Goal: find the biaxial strain in the (0001) plane that brings the mean nearest-neighbour distance of BaSrO2 (R-3m) to 2.590 Å, give or take 0.002 Å. Method: rigid-ion Morse, code: LAMMPS. The setup allows runs at -4.5, -3, -1.5 and 0 % and at nothing in between.

The first run, at -3 %, gives 2.604 Å. The value so far is too high. Since stretching a crystal usually moves its atoms apart, the next setting to try is -4.5 %, which gives 2.591 Å. This is close enough to the target of 2.590 Å, and the search stops after two runs.